# Finding a suitable transverse speed of sound among crystals that contain germanium

This search looked for a crystal among 11 crystals that contain germanium with a transverse speed of sound of 2.795 km/s, within 0.060 km/s. The transverse speed of sound was computed one candidate at a time, with MACE-MPA-0 in MACE 0.3.16. The following table gives the mean nearest-neighbour distance of the candidates, which had been calculated earlier.

```
candidate   structure  mean nearest-neighbour distance (Å)
HfSi3Ge2N8         Pm                                 1.79
HfGe2SnO8          Cm                                 1.94
Zn2GePbO6          R3                                 1.98
Mn2CdReGe2       Cccm                                 2.58
Si4Ge3Sn3        Imm2                                 2.49
Ni3RuSiGe3         Pm                                 2.37
ZnCoRuGe        F-43m                                 2.56
Ti2GeSnO8        Cmm2                                 1.95
Li4GeO4           P-1                                 1.87
ZrPtGe2        P4/nmm                                 2.73
ZnCdGe4O10       Amm2                                 1.88
```

Among crystals that contain germanium, a larger mean nearest-neighbour distance had mostly come with a lower transverse speed of sound in earlier results, so this trend was followed when picking candidates.

The first candidate was Mn2CdReGe2, with a calculated transverse speed of sound of 2.509 km/s. To bring the value up, a candidate with a smaller mean nearest-neighbour distance was needed. The choice was Ni3RuSiGe3, at 2.37 Å, and its result was 2.784 km/s. This crystal was therefore the one sought, found after two runs.